# Screening crystals that contain magnesium for a target band gap

Here the candidates are 11 crystals that contain magnesium, and the target is a band gap of 2.49 eV within 0.10 eV. We compute it with mTASK in VASP for one crystal at a time. The crystal structures had been relaxed with HSE06 before these calculations. For each candidate we already have the mean atomic mass, which is shown here.

| candidate | mean atomic mass (u) |
|---|---|
| MgC2 (P4_2/mnm) | 16.1 |
| Mg2Cd3Te5 (I-4m2) | 102.4 |
| Mg2GaAgS4 (I-42m) | 44.3 |
| MgMnW2O8 (P-1) | 47.9 |
| MgGeSbAs (I2_12_12_1) | 73.4 |
| MgSnO3 (R-3) | 38.2 |
| MgS (wurtzite) | 28.2 |
| Mg2CdHg2Te5 (C222) | 120.0 |
| Mg2Ge2SbAs2P (C2) | 62.1 |
| MgSnAs2 (I-42d) | 73.2 |
| MgWO4 (P2/c) | 45.4 |

Earlier results for crystals that contain magnesium show that those with a higher mean atomic mass mostly have a smaller band gap. We use this to decide which candidate to try next.

For MgS, the first crystal we calculate, the band gap is 6.85 eV.

The value exceeds the target, so Mg2CdHg2Te5, with a higher mean atomic mass of 120.0 u, comes next and gives 1.64 eV.

Drawing a straight line through the last two results, we expect the target at a mean atomic mass of roughly 105.0 u. We take Mg2Cd3Te5 (102.4 u) and obtain 2.86 eV.

So the search finds nothing. Taken together, the results and the search rule say the mean atomic mass of the wanted crystal should lie between 102.4 u and 120.0 u. When we check the candidates still left, none lies in that range. For the record, the best result was 2.86 eV, for Mg2Cd3Te5.